The task is to find the pressure that brings the lattice parameter c of Pd4SiGe3 (Pm) to 6.101 Å within 0.008 Å. To this end, calculations were performed with r2SCAN in VASP. It should be noted that results can be obtained only at 0, 5, 10 and 20 GPa.

The initial run was made at 0 GPa and produced 6.255 Å. It is established that pressure usually shortens the lattice parameters. Given that the value so far is too high, the next setting to examine is 10 GPa, and its result is 6.155 Å.

A linear estimate from the last two results places the target at about 15.4 GPa. The run was made at 20 GPa, the closest setting available, and yielded 6.096 Å. At 20 GPa, the result of 6.096 Å lies within the tolerance, and the search was concluded after three runs.